A search for a target volume per atom of BaAg2As2 (I4/mmm) by adjusting the share of Ba replaced by Sr

Using PET-OMAD-S in UPET, we search for the share of Ba replaced by Sr that gives BaAg2As2 (I4/mmm) a volume per atom of 22.012 Å³, within 0.060 Å³. At settings other than 0, 50, 75 and 100 %, no runs could be done.

Starting at 0 % gives a value of 22.658 Å³. With the first run at the limit of the range and its value too high, only the settings on the far side were left to try. 75 % came next and gave 21.845 Å³. The last two runs give a linear estimate of about 60 %. The nearest setting to this is 50 %, where the result is 22.141 Å³. The neighbouring settings 50 % and 75 % gave results on either side of 22.012 Å³, but neither came within the tolerance. The closer of the two was 50 %, with 22.141 Å³. A straight line between the two results reaches 22.012 Å³ at about 61 %.